We calculate the density of HfTiN2 (P4/mmm) with PET-OMAD-S in UPET 0.3.1 at several values of the pressure, and stop when it reaches 10.479 g/cm³ within 0.020 g/cm³. We restrict the search to 0, 2.5, 5, 7.5 and 10 GPa, since the setup allows runs at these settings only.

We start at 0 GPa and get 10.110 g/cm³. The result so far is too low. Since pressure raises the density, the search moves to 5 GPa, which gives 10.290 g/cm³. By a linear estimate, the target lies at about 10.3 GPa. The run at 10 GPa, the nearest available setting, gives 10.469 g/cm³. This is within the tolerance, so the search ends.